The biaxial strain in the (001) plane at which SiGe9 (I-4m2) reaches a target strain normal to the plane

The question here is which biaxial strain in the (001) plane gives SiGe9 (I-4m2) a strain normal to the plane of -1.69 %, within 0.20 %. We calculate the strain normal to the plane with r2SCAN, using VASP. Our runs are limited to the settings -2.4, -1.2, +1.2 and +2.4 %.

We start at +1.2 % and obtain -0.85 %. So far the result is too high. We know that a crystal that is stretched in a plane usually gets thinner across it. This points to +2.4 %, which yields -1.75 %. This meets the target of -1.69 % within the tolerance, and the search finishes after two runs.